One candidate at a time, the formation energy of 13 crystals of space group Cm is calculated with PBEsol in VASP until one comes to -0.7225 eV/atom, within 0.0300 eV/atom.

The mean nearest-neighbour distance of each candidate is known from previous calculations:

<table>
<tr><th>candidate</th><th>mean nearest-neighbour distance (Å)</th></tr>
<tr><td>CrMoN3F3</td><td>1.77</td></tr>
<tr><td>AlGaInP3</td><td>2.39</td></tr>
<tr><td>SnPb</td><td>2.89</td></tr>
<tr><td>MgPb4SeS4</td><td>2.79</td></tr>
<tr><td>Co3Ni3Sn4S4</td><td>2.29</td></tr>
<tr><td>ScGa2B3N6</td><td>1.67</td></tr>
<tr><td>Ge2Sb2Se5</td><td>2.67</td></tr>
<tr><td>ZnAlRe2Mo2</td><td>2.62</td></tr>
<tr><td>In3CuSn</td><td>2.88</td></tr>
<tr><td>Al3Ga3Bi2N4</td><td>2.08</td></tr>
<tr><td>Pt6Te5S</td><td>2.51</td></tr>
<tr><td>Al4GaSb5</td><td>2.66</td></tr>
<tr><td>AlB6As3N4</td><td>1.74</td></tr>
</table>

In earlier results for crystals of space group Cm, the formation energy is mostly higher when the mean nearest-neighbour distance is larger. This is used to choose the next candidate.

For SnPb, the first candidate, the formation energy comes out as 0.1780 eV/atom.

Too high. The next choice is ScGa2B3N6, whose mean nearest-neighbour distance is smaller at 1.67 Å. It yields -0.7376 eV/atom.

It matches the target of -0.7225 eV/atom. Search complete after two runs.